TiPt3 (Cu3Au type): locating the biaxial strain in the (110) plane that yields a chosen density

Target for this series: a density of 16.93 g/cm³ for TiPt3 (Cu3Au type), within 0.01 g/cm³, by adjusting the biaxial strain in the (110) plane. Calculations are done with PBE in SIESTA. Calculations could be carried out only at the following settings: -0.5, 0, +0.5 and +1 %.

Starting at 0 %, the calculation yielded 17.14 g/cm³. Since the value so far is too high and stretching a crystal usually lowers its density, the search continued with +0.5 %. This run gave 17.04 g/cm³. The last two results, joined by a straight line, indicate roughly +1.05 %. At +1 %, the closest setting, the result was 16.94 g/cm³. The result at +1 %, 16.94 g/cm³, falls within the tolerance. The target of 16.93 g/cm³ was thus met after three runs.